Calculations with PET-OMAD-S in UPET 0.3.1 are used to find the biaxial strain in the (10-10) plane at which the maximum zone-centre phonon frequency without LO shift of NaNbS2 (P6_3/mmc) equals 410 cm⁻¹ to within 2 cm⁻¹. Within this work, runs are possible at -3, -1.5, 0, +1.5 and +3 % and at no other settings.

First, +3 % is tried, giving 385 cm⁻¹. Because the opening run already used the outermost setting and came out too low, the search could move in one direction only. The next run used 0 %, with the result 398 cm⁻¹. Linear estimation from the last two runs gives about -2.8 %. Of the available settings, -3 % lies nearest, and it yields 413 cm⁻¹. Since the results at -3 % and 0 % bracket the target, -1.5 % is tried next and gives 405 cm⁻¹. Neither of the adjacent settings -3 % and -1.5 % meets the tolerance, although the target of 410 cm⁻¹ lies between their results. The closest result belongs to -3 %, with 413 cm⁻¹. A linear estimate between the two puts the crossing at roughly -2.4 %.